Choosing the share of Li replaced by Na for a wanted formation energy of LiBO2 (P2_1/c)

Target: a formation energy of -2.34 eV/atom for LiBO2 (P2_1/c), within 0.01 eV/atom. The share of Li replaced by Na is varied in PBEsol runs with VASP. Calculations can be done at 0, 25, 50, 75 and 100 % and at no other settings.

First run at 100 %: -2.28 eV/atom.

Because the first run already sits at the end of the available range and its result is too high, the search continues on the one remaining side with 50 %, which yields -2.34 eV/atom.

The result is within tolerance, which ends the search after two runs.